For Zr3HfN4 (C2/m), the strain along [100] under uniaxial stress is varied until the mean nearest-neighbour distance comes to 2.2573 Å within 0.0004 Å, with each run calculated by PET-OMat-S in UPET. Runs are possible only at the following settings: -2.4, -1.2, 0, +1.2 and +2.4 %.

The first run, at 0 %, gives 2.2592 Å. Our value at this stage is too high, and stretching a crystal usually moves its atoms apart. The next setting is therefore −1.2 %, with a result of 2.2572 Å. This lies within the tolerance, so the search ends here. Exactly 2.2573 Å would correspond to about −1.14 %, interpolated between the runs.